**Finding the pressure that gives CdSnO2 (P4/nmm) a target density**

We want the pressure at which CdSnO2 (P4/nmm) has a density of 6.902 g/cm³, give or take 0.010 g/cm³. The runs below use PET-OMat-S+D3(BJ) in UPET 0.3.1. Only the following settings are available for the runs: 0, 0.5, 1 and 1.5 GPa.

Starting at 0 GPa, the run gives 6.820 g/cm³. The value so far is too low. Since pressure raises the density, the next setting to try is 1 GPa, and that gives 6.978 g/cm³. The linear estimate through the last two runs is about 0.52 GPa. Running the nearest setting, 0.5 GPa, gives 6.901 g/cm³. That is within the tolerance, so the search stops here.

The table below lists every run from above in the order it was carried out.

```
pressure (GPa)  density (g/cm³)
0                         6.820
1                         6.978
0.5                       6.901
```